We sought the shear strain between [010] and [100] at which the mean nearest-neighbour distance of Al2In4P3N3 (Cm) reached 2.134 Å to within 0.001 Å, using PBE calculations in VASP 6.6.1. The search was limited to the settings for which runs were possible, namely 0, +2.25, +4.5 and +6.75 %.

At 0 %, the first result was 2.143 Å. With the first run at one end of the range and its value too high, the remaining settings all lay on one side. We ran +2.25 % next and obtained 2.142 Å. The change was in the right direction but too small, so we went on to +6.75 %, which gave 2.134 Å. It was within the tolerance, so the search stopped there.